## Looking for a target minimum direct gap among crystals of space group Cm that contain selenium

So we have 9 crystals of space group Cm that contain selenium to pick from. Target minimum direct gap: 0.9 eV, tolerance 0.1 eV. Calculations are r2SCAN+D3(BJ)-ATM in the unnamed code, one crystal at a time. The table lists the mean atomic mass for each candidate. We have those numbers already.

```
candidate      mean atomic mass (u)
In3BiTe5Se                   127.04
Al2GaInTeSe3                  75.38
Sn4Se5S3                      80.49
CaMg2ZnCd2Se6                 71.06
ZrHf3Se3S5                    85.33
Sn2SeS3                       68.76
Bi2Sb2Te3Se3                 128.12
W3SeS5                        87.87
GaIn3Se4                      91.26
```

We look at earlier results for crystals of space group Cm that contain selenium. Those with a higher mean atomic mass mostly show a smaller minimum direct gap. So we choose with that in mind.

For Sn4Se5S3, the minimum direct gap is 1.2 eV. That's our starting point.

Too high. So next we want a higher mean atomic mass. That's GaIn3Se4, at 91.26 u. It gives 0.9 eV.

That is close enough to 0.9 eV. We are done after two runs.